## Crystals of four elements screened for a target transverse speed of sound

The question addressed here is which of 14 crystals of four elements reaches a transverse speed of sound of 3.0 km/s, with a tolerance of 0.1 km/s. It is answered by calculating the transverse speed of sound with r2SCAN in the unnamed plane-wave code, candidate by candidate.

The values of the mean atomic mass, known beforehand for all candidates, are given in the table below.

```
candidate    structure  mean atomic mass (u)
Li2NbSbO6          R-3                 32.45
MgIn4CdO8        F-43m                 51.71
RbSn2AsBr2       P-6m2                 92.94
In2Au2SeS3          C2                 99.84
AlCuAgIr          P3m1                 97.65
Al3Ga2InP6        P31m                 43.42
CsRbSnCl6        F-43m                 61.09
Mg2HgSeS2           Cm                 65.38
MnCoRhGe         F-43m                 72.35
Ga3InSb2As2       Fmm2                 89.67
Nb2WCN2           P3m1                 68.28
ScGa2InO6        P-3m1                 39.52
Zn3SiGe2P6          C2                 46.28
AlGa2InO6        P-3m1                 37.72
```

Earlier results for crystals of four elements show that those with a higher mean atomic mass mostly have a lower transverse speed of sound. This trend guides the choice of the next candidate.

For the first candidate, CsRbSnCl6, the calculation yields 1.5 km/s.

With the value too low, Li2NbSbO6 is chosen next for its lower mean atomic mass of 32.45 u. The calculation returns 4.6 km/s.

Linear estimation from the two latest results points to a mean atomic mass near 47.23 u. The remaining candidate closest to this is Zn3SiGe2P6 (46.28 u), for which the result is 3.8 km/s.

That is too high, so the next candidate has a higher mean atomic mass: MgIn4CdO8, at 51.71 u. It gives 2.9 km/s.

This crystal therefore meets the target of 3.0 km/s within the tolerance and is the one sought.